Among 10 crystals of space group R-3m, one with a transverse speed of sound of 1.376 km/s is wanted. Results within 0.100 km/s count as a match. The transverse speed of sound comes from PET-OMAD-S calculations in UPET 0.3.1, done for one candidate after another.

The table below lists the volume per atom of each candidate. These values come from earlier calculations.

| candidate | volume per atom (Å³) |
|---|---|
| Mg4GaSb | 23.89 |
| Zn7Te6Se | 22.01 |
| K4BeP2 | 31.27 |
| Rb4HgP2 | 38.79 |
| Cu | 11.33 |
| YAlN2 | 11.24 |
| CsYSe2 | 31.15 |
| AgHF2 | 13.81 |
| Sc4GaN5 | 10.78 |
| GaAlSb2 | 23.16 |

The choice of candidate follows earlier results. For crystals of space group R-3m, the transverse speed of sound mostly falls as the volume per atom rises.

First, K4BeP2 is calculated. The result is 1.883 km/s. This result is too high. So the next candidate should have a larger volume per atom. I chose Rb4HgP2, with a volume per atom of 38.79 Å³. It gives 1.351 km/s. The result lies within the tolerance. This crystal is the answer, found after two runs.